# Matching a required isotopically pure lattice thermal conductivity at 300 K across crystals of space group I-42m

The aim was to find, among 11 crystals of space group I-42m, a crystal whose isotopically pure lattice thermal conductivity at 300 K equals 2.8 W/(m K) to within 0.4 W/(m K). Each candidate was calculated in turn using PBEsol in the unnamed code.

The table below gives the transverse speed of sound of every candidate as known from previous calculations.

| candidate | transverse speed of sound (km/s) |
|---|---|
| GaCd2AgSe4 | 1.73 |
| InAgHg2Te4 | 1.43 |
| MgAg2SnSe4 | 1.56 |
| CdAg2SiTe4 | 1.60 |
| Cu2AgAsSe4 | 1.85 |
| CdAg2GeTe4 | 1.53 |
| ZnCu2GeTe4 | 1.99 |
| In4SbAsP2 | 2.25 |
| InCd2AgSe4 | 1.61 |
| MgCu2GeTe4 | 1.89 |
| TlAgHg2Te4 | 1.34 |

The selection relied on a trend seen in earlier results for crystals of space group I-42m, in which a higher transverse speed of sound usually accompanies a higher isotopically pure lattice thermal conductivity at 300 K.

The initial candidate was TlAgHg2Te4, whose isotopically pure lattice thermal conductivity at 300 K came out at 1.6 W/(m K).

To raise the value, a candidate with a higher transverse speed of sound was selected. InAgHg2Te4, with 1.43 km/s, gave 1.6 W/(m K).

Since the value was too low, CdAg2GeTe4 was calculated next, its transverse speed of sound of 1.53 km/s being higher. The result was 1.3 W/(m K).

Contrary to the rule of thumb, the value for CdAg2GeTe4 lies further from the target, so the transverse speed of sound is not all that matters. The search was continued. To raise the value, a candidate with a higher transverse speed of sound was selected. InCd2AgSe4, with 1.61 km/s, gave 2.9 W/(m K).

This crystal thus satisfies the target of 2.8 W/(m K) and concludes the search.